### MoN (NiAs type): adjusting strain along [1-100] under uniaxial stress to reach a set volume per atom

We looked for the strain along [1-100] under uniaxial stress at which MoN (NiAs type) has a volume per atom of 9.622 Å³, to within 0.010 Å³, using LDA in VASP. Runs were only possible at -2, -1, 0, +1 and +2 %.

At +2 %, the first calculation gave 9.763 Å³. Because stretching a crystal usually gives it more volume and the last result was too high, the next setting followed directly: +1 %. Its run gave 9.713 Å³. Following a straight line through the last two points, the target should be reached near -0.8 %. We used -1 %, the nearest available setting, and obtained 9.616 Å³. The value was within the tolerance, so we stopped after three runs.